How the pressure controls the volume per atom of Al4C3 (R-3m)

The question here is at which pressure the volume per atom of Al4C3 (R-3m) reaches 11.25 Å³, within 0.05 Å³, and we answer it with PBEsol calculations in VASP. Now, runs can be done at 0, 4, 8, 12 and 16 GPa, but not at any other setting.

First we try 0 GPa. That gives 11.49 Å³. The value so far is too high, and since pressure lowers the volume per atom, the next setting to try is 8 GPa, which gives 10.99 Å³.

Following a straight line through the last two results lands us near 3.8 GPa. Running at the closest setting, 4 GPa, we get 11.22 Å³. That does it: at 4 GPa we get 11.22 Å³, which meets the target of 11.25 Å³, after three runs.